Among 12 crystals that contain gallium, we look for a Young's modulus of 137.46 GPa, within 7.00 GPa. The Young's modulus of each candidate is calculated in turn, with PBEsol in ABINIT 10.8.3. The following table gives the formation energy for each candidate, as obtained in earlier calculations.

```
candidate	structure	formation energy (eV/atom)
GaB3P4	P-43m	-0.2206
Al2GaPN2	Cm	-0.7868
Ga2AsP	P-4m2	-0.3549
GaInBP3	P3m1	-0.0230
Ga3InSb4	P-4m2	-0.0961
ScGaN2	R-3m	-1.1233
Ga6SbP5	P3m1	-0.3029
GaAs	zinc blende	-0.3182
GaP	zinc blende	-0.4119
ScGaN2	P4/mmm	-1.0646
GaBP2	R3m	-0.1623
AlGaSbAs	Pmm2	-0.2151
```

The search is guided by a trend seen in earlier results for crystals that contain gallium, where a higher formation energy mostly goes with a lower Young's modulus.

1. The search starts at Al2GaPN2, and the Young's modulus we obtain is 201.18 GPa.
2. To bring the result down, we pick a crystal with a higher formation energy, namely GaP at −0.4119 eV/atom. The calculation gives 132.57 GPa.

This result agrees with 137.46 GPa within the tolerance, and the search ends with this crystal after two runs.